At which share of Zn replaced by Cd does the entropy at 298 K of ZnS (zinc blende) come to 28.96 J/(K·mol of atoms), within 0.40 J/(K·mol of atoms)? I answered this with PBEsol calculations in Quantum ESPRESSO. The available settings are 0, 25, 50, 75 and 100 %. No runs are possible between or beyond these values.

At 75 %, the first run gave 34.59 J/(K·mol of atoms).

The value is too high, and one run alone does not show the direction. A second run at 50 % gave 32.84 J/(K·mol of atoms).

The value moved the right way, not far enough. At 25 %, further on, I got 31.07 J/(K·mol of atoms).

That moved toward the target without reaching it. I continued to 0 % and got 29.23 J/(K·mol of atoms).

Since this lies within the tolerance, no further runs were needed. The search took four runs in total.